Using PBE in CP2K 2026.2, we work through 15 crystals that contain germanium, one at a time, in search of a minimum direct gap of 2.9 eV within 0.1 eV. We use crystal structures that were relaxed beforehand with PBEsol.

The mean atomic mass of each candidate is already known and appears in the following table.

```json
[
  {"candidate": "SiGeO4 (Pmmm)", "mean atomic mass (u)": 27},
  {"candidate": "Hf3GeO8 (Cm)", "mean atomic mass (u)": 61},
  {"candidate": "Si3Ge2 (Cm)", "mean atomic mass (u)": 46},
  {"candidate": "Ge3Sn3N8 (R-3m)", "mean atomic mass (u)": 49},
  {"candidate": "Si2GeN4 (Imma)", "mean atomic mass (u)": 26},
  {"candidate": "TiGeO3 (R-3)", "mean atomic mass (u)": 34},
  {"candidate": "SiGe2Sn3N8 (C2/m)", "mean atomic mass (u)": 46},
  {"candidate": "SiGe2SnO8 (Cmm2)", "mean atomic mass (u)": 35},
  {"candidate": "HfSiGe2O8 (I-4)", "mean atomic mass (u)": 40},
  {"candidate": "Pt2GeCO2 (Pc)", "mean atomic mass (u)": 84},
  {"candidate": "SiGe5N8 (R-3m)", "mean atomic mass (u)": 36},
  {"candidate": "Zr2GeSnO8 (P-4m2)", "mean atomic mass (u)": 42},
  {"candidate": "Ru4Si3Ge (R3)", "mean atomic mass (u)": 70},
  {"candidate": "Ti3GeO8 (P-4m2)", "mean atomic mass (u)": 29},
  {"candidate": "ZrHfGe2O8 (P422)", "mean atomic mass (u)": 45}
]
```

Among crystals that contain germanium, a higher mean atomic mass mostly goes with a smaller minimum direct gap, according to earlier results. The search uses this to pick the next candidate.

For the first candidate, Zr2GeSnO8, the calculation yields 1.0 eV. The value falls short of the target, so we move to SiGeO4, whose mean atomic mass of 27 u is lower. It gives 2.9 eV. With this value within the tolerance, the search has found its crystal after two runs.